A search of crystals of two elements by density of states near the Fermi level

Which of 13 crystals of two elements has a density of states near the Fermi level of 0.283 states/eV per atom, within 0.030 states/eV per atom? To find out, I calculated the density of states near the Fermi level for one candidate at a time. I used PBE in ABINIT. The crystal structures had been relaxed with r2SCAN before these calculations.

The following table gives the mean atomic mass of each candidate, which is already known.

| candidate | structure | mean atomic mass (u) |
|---|---|---|
| TiAu | P4/nmm | 122.42 |
| ReB2 | Pmmn | 69.28 |
| NbAg | R-3m | 100.39 |
| TiCd | R-3m | 80.14 |
| SiC | WC type | 20.05 |
| LiAl | Fd-3m | 16.96 |
| WN | zinc blende | 98.92 |
| CdTe | rock salt | 120.00 |
| AlNi | CsCl type | 42.84 |
| NbN | WC type | 53.46 |
| YPt | Pnma | 141.99 |
| WN | rock salt | 98.92 |
| TiCd | P4/nmm | 80.14 |

We use a trend to guide the search. For crystals of two elements, earlier results link a higher mean atomic mass to a higher density of states near the Fermi level in most cases.

The search begins with AlNi. Its density of states near the Fermi level is 0.410 states/eV per atom.

This result is too high. So the next candidate should have a lower mean atomic mass. I chose SiC, with a mean atomic mass of 20.05 u. It gives 0.277 states/eV per atom.

This crystal meets the target. No further candidates need to be checked.